Calculations with SevenNet-0, carried out in SevenNet 0.13.0, are used to find the share of S replaced by Se that brings the lattice parameter b of Li2MgSnS4 (Pc) to 7.2324 Å, within 0.0200 Å. Calculations are available only at the following settings: 0, 12.5, 50, 75 and 100 %.

The first run, at 100 %, gives 7.2755 Å. Too high a value at the very first setting, which lies at one end of the range, leaves settings on one side only. Of these, 75 % is tried next and gives 7.2252 Å. That result meets the target of 7.2324 Å within the tolerance, so no further runs are needed.